Goal of this workflow: among 14 crystals that contain aluminium, find one whose elastic constant C11 is within 8.00 GPa of 304.00 GPa. The candidates are calculated one at a time in SevenNet at the SevenNet-l3i5 level.

The table below lists the formation energy of each candidate, taken from earlier calculations.

```
candidate,structure,formation energy (eV/atom)
Al2Cu2Rh,R3m,-0.2424
LaAlO3,cubic perovskite,-3.3083
Al2Cu2Pt,R3m,-0.3202
MgAl4CuO8,F-43m,-2.6246
Sr2NbAlO6,P4/mmm,-2.8965
TiAl2Ni,P3m1,-0.2465
ScAlGa2N4,P-42m,-0.9629
Hf3Al2W3C4,P3m1,-0.3197
LaAl2Pb2,P-3m1,-0.0977
TiAl5CoMo,P4/mmm,-0.3063
AlInAs2,P-4m2,-0.3611
YSc2AlO6,P-6m2,-3.2004
YAlO3,P3m1,-2.9843
Sc2AlBiO6,R3,-2.7557
```

Earlier results for crystals that contain aluminium show that those with a higher formation energy mostly have a lower elastic constant C11. This guides which candidate to try next.

For MgAl4CuO8, the first candidate, we get 245.77 GPa. Below target. Going to a lower formation energy, we calculate LaAlO3 (−3.3083 eV/atom) and get 306.20 GPa. This crystal meets the target within the tolerance. The search took two runs in total.